## Searching among crystals of space group Cmmm that contain platinum for a crystal with a chosen density

This search looks among 11 crystals of space group Cmmm that contain platinum for a density of 12.941 g/cm³ within 0.500 g/cm³. Each candidate is calculated in turn with PBEsol in the unnamed plane-wave code. The mean atomic mass is already known for each candidate and is listed below.

| candidate | mean atomic mass (u) |
|---|---|
| Al14NiPt | 39.5 |
| Pd2Pt3Si3Ge2 | 102.8 |
| FeNi6Pt | 75.4 |
| Co3Pt | 93.0 |
| PdPt3 | 172.9 |
| Al4Ni3Pt | 59.9 |
| Ni3Pt | 92.8 |
| CuPt3 | 162.2 |
| Ni3PtSi8 | 49.7 |
| TaNbAl10Pt4 | 82.7 |
| Mn3Co2PtGe6 | 76.1 |

In earlier results for crystals of space group Cmmm that contain platinum, mean atomic mass and density mostly rise together: a higher mean atomic mass goes with a higher density. This guides the choice. A first calculation on Mn3Co2PtGe6 yields 8.643 g/cm³. The value lies below the target. A candidate with a higher mean atomic mass is needed. Co3Pt, at 93.0 u, gives 13.078 g/cm³. Here the result is within the tolerance around the target 12.941 g/cm³, so this is the crystal sought.